The strain along [110] under uniaxial stress at which the transverse strain of KBH4 (F-43m) equals 0.232 % within 0.050 % is sought. Calculations are carried out with PBE in VASP 6.6.1. Runs are possible at the following settings only: -2, -1, +1 and +2 %.

Starting at +2 %, the first result is -0.506 %.

The next setting is -1 %, since the value so far is too low and a crystal that is stretched in one direction usually shrinks across it. The run with -1 % returns 0.263 %.

The search therefore ends, the target of 0.232 % having been reached within the tolerance after two runs.